At which pressure does the volume per atom of BaSnCO (P3m1) reach 19.371 Å³, within 0.050 Å³? Calculations with SevenNet-0 in SevenNet are used to find out. The accessible settings are limited to 0, 1, 2, 3 and 4 GPa.

A first calculation at 0 GPa yields 20.342 Å³. It is established that pressure lowers the volume per atom. With the value so far too high, the search continues at 2 GPa. The result is 19.846 Å³. A linear estimate from the last two results puts the target near 3.9 GPa. The closest setting available, 4 GPa, gives 19.383 Å³. The target was 19.371 Å³. This result is within the tolerance, so no further run is needed.